## Finding a crystal with a given band gap among crystals that contain tin

The aim was to find, among 10 crystals that contain tin, one whose band gap is 2.4 eV to within 0.1 eV, calculating candidates one after another with SCAN+rVV10 in VASP 6.6.1.

The table below lists the mean nearest-neighbour distance of each candidate, as known from earlier calculations.

\begin{tabular}{lrr}
\hline
candidate & structure & mean nearest-neighbour distance (Å) \\
\hline
Si2SnO6 & C2 & 1.65 \\
TiSn3O8 & C222 & 2.00 \\
NiAuPdSn & P3m1 & 2.51 \\
Mg2GeSnP4 & I-4 & 2.40 \\
MgSn2S3 & Immm & 2.70 \\
ScTaSn2O6 & Fm-3m & 2.16 \\
PdSnS & Pca2\_1 & 2.50 \\
NiAuSnSb & P3m1 & 2.62 \\
SrCaSn2O6 & P4/mmm & 2.18 \\
SnS & Cmcm & 2.58 \\
\hline
\end{tabular}

In earlier results for crystals that contain tin, the band gap was mostly smaller where the mean nearest-neighbour distance was larger. The search uses this as a guide.

Starting with TiSn3O8, we obtain 3.3 eV.

The value is above the target, and the next candidate therefore has a larger mean nearest-neighbour distance. For SrCaSn2O6, with 2.18 Å, the result is 2.4 eV.

That is close enough to the target, 2.4 eV, and the search ends with this crystal after two runs.